## Searching crystals of space group Fm-3m that contain sulfur for a wanted lattice parameter a

Here the search runs over crystals, not settings: 9 crystals of space group Fm-3m that contain sulfur, each calculated in turn with PET-OMat-S in UPET, until one has a lattice parameter a of 9.12 Å within 0.04 Å.

The mean atomic mass of every candidate is already known:

| candidate | mean atomic mass (u) |
|---|---|
| SrLaNi2S6 | 53.63 |
| Sr2CuWS6 | 61.50 |
| Mg2ScTaS6 | 46.69 |
| CrMoS6 | 42.54 |
| WPb3S6 | 99.78 |
| CaLaNi2S6 | 48.87 |
| Ba3WS6 | 78.82 |
| Sr2NiWS6 | 61.01 |
| BaLaNi2S6 | 58.60 |

Earlier results show a rule for crystals of space group Fm-3m that contain sulfur: if the mean atomic mass is higher, the lattice parameter a is mostly larger too. The choice follows this rule.

We start with Sr2NiWS6. Its lattice parameter a comes out as 9.42 Å. To come down, we choose CaLaNi2S6, whose mean atomic mass is lower, at 48.87 u. Its result is 9.07 Å. A linear estimate from the last two results points to a mean atomic mass near 50.60 u. The closest remaining candidate is SrLaNi2S6, at 53.63 u, which gives 9.13 Å. So this is the crystal we wanted, found after three runs.